The aim is to find which of 15 tin-doped crystals that contain oxygen has a maximum gap near the Fermi level of 0.772 eV, within 0.100 eV. The maximum gap near the Fermi level is calculated with PBE in the unnamed code, one candidate at a time.

Previous calculations supply the distance to the site's neighbours of all candidates, as shown in the table below.

| candidate | crystal structure | defect | mean distance to neighbours (Å) |
|---|---|---|---|
| MgZnO2 | P3m1 | Sn-doped, cell of 48 atoms | 2.2729 |
| V2MoO8 | – | Sn-doped, sheet, cell of 33 atoms | 2.0272 |
| In2O3 | Pbca | Sn-doped, cell of 40 atoms | 2.1318 |
| KSbO3 | R-3 | Sn-doped, cell of 40 atoms | 2.1036 |
| Sc2Si2O7 | C2/m | Sn-doped, cell of 55 atoms | 2.2664 |
| LiCoO2 | R-3m | Sn-doped, +2% biaxial strain in the (0001) plane, cell of 52 atoms | 2.0763 |
| Na3VO4 | I-42m | Sn-doped, cell of 32 atoms | 1.9779 |
| GaInO3 | C2/m | Sn-doped, cell of 30 atoms | 2.0123 |
| LaNbO4 | I4_1/a | Sn-doped, cell of 24 atoms | 1.9924 |
| Mg2SiO4 | spinel | Sn-doped, cell of 56 atoms | 1.9717 |
| Sr3As2O8 | R-3m | Sn-doped, cell of 26 atoms | 1.9494 |
| MgGa2O4 | Imma | Sn-doped, cell of 56 atoms | 2.0525 |
| LaBiI2O2 | – | Sn-doped, sheet, cell of 24 atoms | 2.2903 |
| Ti4Bi2O11 | C2/m | Sn-doped, cell of 34 atoms | 2.2672 |
| AlGa3O6 | R3 | Sn-doped, cell of 40 atoms | 2.1531 |

Among tin-doped crystals that contain oxygen, a larger distance to the site's neighbours has mostly gone together with a smaller maximum gap near the Fermi level in earlier results, and the search uses this as a guide. The first calculation, for Sn-doped MgZnO2, yields a maximum gap near the Fermi level of 0.624 eV. As the result falls short of the target, we turn to a crystal with a smaller distance to the site's neighbours, namely Sn-doped Sc2Si2O7 (2.2664 Å), which yields 2.290 eV. The result lies above the target, so the next choice is Sn-doped Ti4Bi2O11, with a larger distance to the site's neighbours of 2.2672 Å. This gives 0.808 eV. Its result matches the target of 0.772 eV within the tolerance, so the search stops after three runs with this crystal.